## Selecting crystals that contain aluminium by formation energy

The search looks among 9 crystals that contain aluminium for one with a formation energy of -0.5617 eV/atom ± 0.0200 eV/atom. Candidates are calculated one by one with PBE in GPAW.

Values of mean nearest-neighbour distance from earlier calculations are available for all candidates and are shown in the following table.

```
candidate    structure  mean nearest-neighbour distance (Å)
AlIn3As4         P-43m                                 2.57
AlP          rock salt                                 2.54
AlNi              Pnma                                 2.47
YZnAlPd          F-43m                                 2.87
Hf6AlSiC4        P-6m2                                 2.38
YSc2AlIn2N6         C2                                 2.19
TiTa2Al         P4/mmm                                 2.82
ScAlN2             R3m                                 1.96
Lu2Al2InAs        Amm2                                 2.87
```

Among crystals that contain aluminium, a larger mean nearest-neighbour distance has mostly gone with a higher formation energy in earlier results, and the search uses this as a guide.

1. The first candidate is AlP, with a formation energy of -0.3499 eV/atom.
2. Since the value is above the target, the next candidate has a smaller mean nearest-neighbour distance: Hf6AlSiC4 at 2.38 Å, giving -0.8605 eV/atom.
3. Joining the last two results by a straight line gives a mean nearest-neighbour distance of roughly 2.47 Å. Among those left, AlNi is nearest at 2.47 Å. It yields -0.5604 eV/atom.

With this result the crystal in question is found, after three runs.